At which thickness of a film with (110) faces does the band gap of ZnSe (zinc blende) reach 1.910 eV, within 0.010 eV? We answer this with PBEsol calculations in VASP. Only a fixed set of settings can be used. These are 6.1, 8.1, 10.1 and 12.2 Å.

The first setting is 12.2 Å. It gives 1.704 eV.

The first setting lies at the end of the range. Its value is too low. So the search continues on the one side that is left, with 8.1 Å. This gives 1.904 eV.

It is within the tolerance. So two runs were enough to reach the target.